### Screening crystals of four elements by transverse speed of sound

One at a time, candidates from 11 crystals of four elements are calculated with Stillinger-Weber in LAMMPS until one shows a transverse speed of sound of 1.5 km/s, within 0.1 km/s. For all candidates, the mean atomic mass is known beforehand. It is listed below.

<table>
<tr><th>candidate</th><th>structure</th><th>mean atomic mass (u)</th></tr>
<tr><td>Zn2HgTe2Se</td><td>P3m1</td><td>110.9</td></tr>
<tr><td>Cd3Hg2Se3S2</td><td>R3m</td><td>103.9</td></tr>
<tr><td>ZnCd2HgS4</td><td>P3m1</td><td>77.4</td></tr>
<tr><td>Zn4TeSeS2</td><td>Amm2</td><td>66.5</td></tr>
<tr><td>Zn6Te3Se2S</td><td>Pm</td><td>80.4</td></tr>
<tr><td>CdHg3Te2S2</td><td>Cmm2</td><td>129.2</td></tr>
<tr><td>Zn5Hg2Te6Se</td><td>Imm2</td><td>112.3</td></tr>
<tr><td>ZnCdTeSe</td><td>Pmm2</td><td>96.1</td></tr>
<tr><td>Zn4Hg4Te5S3</td><td>P3m1</td><td>112.4</td></tr>
<tr><td>Zn2CdSe2S</td><td>Cm</td><td>72.2</td></tr>
<tr><td>Cd2HgTe2S</td><td>P3m1</td><td>118.8</td></tr>
</table>

Previous results for crystals of four elements show mean atomic mass and transverse speed of sound mostly moving in opposite directions, those with a higher mean atomic mass having a lower transverse speed of sound. This guides the selection.

Zn4Hg4Te5S3 is taken first, with a result of 1.7 km/s. To bring the value down, a crystal with a higher mean atomic mass is needed. Cd2HgTe2S, with 118.8 u, gives 1.8 km/s. Contrary to the rule of thumb, the result for Cd2HgTe2S moved away from the target. The mean atomic mass does not settle the matter, so further candidates follow. To bring the value down, a crystal with a higher mean atomic mass is needed. CdHg3Te2S2, with 129.2 u, gives 1.6 km/s. The value matches 1.5 km/s within the tolerance, so this is the crystal sought.